I searched 8 crystals of the Cu3Au type that contain gallium for a formation energy of -0.1419 eV/atom, with a tolerance of 0.0200 eV/atom, calculating one candidate at a time with PBEsol in GPAW.

I collected the volume per atom of the candidates from earlier calculations in this table:

| candidate | volume per atom (Å³) |
|---|---|
| GaNi3 | 11.063 |
| LaGa3 | 21.217 |
| GaPt3 | 14.747 |
| GaFe3 | 11.840 |
| Mn3Ga | 11.632 |
| Nb3Ga | 16.711 |
| GaIr3 | 14.109 |
| YGa3 | 18.638 |

I chose the next candidate using a trend from earlier results: for crystals of the Cu3Au type that contain gallium, a larger volume per atom mostly means a lower formation energy.

The first run, on GaIr3, gives -0.0329 eV/atom.

With the value too high, the next candidate is Nb3Ga, with a larger volume per atom (16.711 Å³). It yields -0.1511 eV/atom.

This crystal is the one I was searching for.